Goal: a formation energy of −0.3790 eV/atom, with a tolerance of 0.0500 eV/atom. Candidates: 10 crystals of space group R3 that contain arsenic. Method: PBE in VASP, one crystal per run.

Already at hand is the mean atomic mass of every candidate:

```json
[
  {"candidate": "SrCrFeAsO6", "mean atomic mass (u)": 36.6},
  {"candidate": "AlGa5As6", "mean atomic mass (u)": 68.8},
  {"candidate": "Cr2BiAsO6", "mean atomic mass (u)": 48.4},
  {"candidate": "In6AsP5", "mean atomic mass (u)": 76.6},
  {"candidate": "In6SbAs4P", "mean atomic mass (u)": 95.1},
  {"candidate": "Ga6AsP5", "mean atomic mass (u)": 54.0},
  {"candidate": "Al6SbAs4P", "mean atomic mass (u)": 51.2},
  {"candidate": "Ga7Sb3As4", "mean atomic mass (u)": 82.4},
  {"candidate": "AlFeBiAsO6", "mean atomic mass (u)": 46.3},
  {"candidate": "Ga6SbAs4P", "mean atomic mass (u)": 72.6}
]
```

In earlier results on crystals of space group R3 that contain arsenic, mean atomic masses and formation energies mostly rise together: a higher mean atomic mass, a higher formation energy. That guides the choice. A first run on In6SbAs4P returns a formation energy of −0.2006 eV/atom. Too high. A crystal with a lower mean atomic mass comes next: In6AsP5, at 76.6 u. It gives −0.2274 eV/atom. To bring the value down, the next candidate has a lower mean atomic mass: Ga6SbAs4P (72.6 u). It returns −0.3006 eV/atom. A straight line through the last two results puts the target at a mean atomic mass of about 68.3 u. Closest among those left is AlGa5As6 (68.8 u), which gives −0.3600 eV/atom. The search ends here, after four runs. This crystal is the one sought.